Locating a wanted longitudinal speed of sound among crystals of three elements

The task in this entry is to find, among 13 crystals of three elements, one whose longitudinal speed of sound is 4.499 km/s within 0.200 km/s. Each candidate is calculated separately with PET-OMat-S in UPET. The mean nearest-neighbour distance of each candidate is known from earlier calculations and is listed below.

| candidate | mean nearest-neighbour distance (Å) |
|---|---|
| Al6AsP5 (Cm) | 2.390 |
| HfWSi4 (Amm2) | 2.571 |
| Nb6AlIn (Pm-3) | 2.646 |
| Al4As3P (Pm-3m) | 2.623 |
| Pb4Te3Se (P4/mmm) | 3.192 |
| Mg3Cu3Bi4 (P-43m) | 2.791 |
| Zr7WN8 (P-3m1) | 2.293 |
| Ta3WO8 (Pmmm) | 2.018 |
| BaSrMg4 (P6_3mc) | 3.407 |
| Hf4Te3S5 (Cm) | 2.631 |
| Mg2HgTe3 (Imm2) | 2.830 |
| Mg5TeSe4 (I-4m2) | 2.626 |
| Ga3BP4 (P-43m) | 2.173 |

For crystals of three elements, earlier results show that a lower longitudinal speed of sound mostly comes with a larger mean nearest-neighbour distance. This guides my choice among the candidates. I start with Hf4Te3S5 and obtain 3.254 km/s. The result stays under the target, so the next candidate should have a smaller mean nearest-neighbour distance. For Zr7WN8, with 2.293 Å, I get 6.976 km/s. From the last two results, a straight line points to a mean nearest-neighbour distance of about 2.518 Å. I take HfWSi4, whose mean nearest-neighbour distance of 2.571 Å is the closest remaining, and get 5.147 km/s. Since the result lies above the target, I choose a candidate with a larger mean nearest-neighbour distance. It is Mg5TeSe4 (2.626 Å), and the result is 4.301 km/s. That meets the target: Mg5TeSe4 gives 4.301 km/s, after four runs in all.